# A survey of crystals that contain magnesium for a target longitudinal speed of sound

Calculations with MACE, using MACE-MPA-0, are performed candidate by candidate in order to find which of 13 crystals that contain magnesium has a longitudinal speed of sound of 5.80 km/s, within 0.10 km/s. For each candidate the volume per atom has been computed before, and the results are set out here.

| candidate | volume per atom (Å³) |
|---|---|
| MgZnRh4O8 (F-43m) | 11.6 |
| MgPbO3 (R3c) | 12.5 |
| LuMgZn2 (Heusler) | 19.4 |
| MgAl10In (C2/m) | 17.6 |
| Mg2GaCuTe4 (I-42m) | 31.5 |
| MgZnCd2O4 (Cmc2_1) | 14.5 |
| Mg4HfTiO8 (C2/m) | 11.5 |
| MgFeCo2 (P4/mmm) | 12.7 |
| La2MgSiO6 (R-3) | 11.3 |
| Mg2TeSe (R3m) | 30.6 |
| CsMg4As2P (P4/mmm) | 26.9 |
| Mg2HgSeS2 (P3m1) | 25.8 |
| Mg2HfTiO6 (R3) | 11.2 |

Earlier results for crystals that contain magnesium show that those with a larger volume per atom mostly have a lower longitudinal speed of sound, and this guides the choice of candidate. Starting with Mg2TeSe, one obtains a longitudinal speed of sound of 4.24 km/s. To raise the result, a candidate with a smaller volume per atom is needed, and LuMgZn2 (19.4 Å³) is calculated next, giving 3.98 km/s. That LuMgZn2 moves the result away from the target indicates that the volume per atom is only a partial guide. The search is continued. Being too low, the result points towards a smaller volume per atom. The choice falls on Mg2HfTiO6 (11.2 Å³), which gives 6.82 km/s. Joining the last two results by a straight line suggests a volume per atom near 14.1 Å³. Among those left, MgZnCd2O4 (14.5 Å³) is the nearest and gives 5.07 km/s. Of the candidates not yet calculated, MgFeCo2, with a volume per atom of 12.7 Å³, lies nearest to the linear estimate of 13.1 Å³. It gives 5.85 km/s. This is the crystal that was sought, and the search ends after five runs.